### Li2Te (antifluorite): determination of the pressure that yields a specified density

At which pressure does Li2Te (antifluorite) attain a density of 3.68 g/cm³, within 0.02 g/cm³? The question was addressed by a series of PBEsol calculations in ABINIT 10.8.3. Runs can be carried out at 0, 1.5, 3 and 4.5 GPa and at no other settings.

An initial calculation at 0 GPa resulted in 3.50 g/cm³.

It is known that pressure raises the density. Because the current value is too low, 1.5 GPa was chosen next, and it yielded 3.68 g/cm³.

With this result inside the tolerance, the search was concluded after two runs.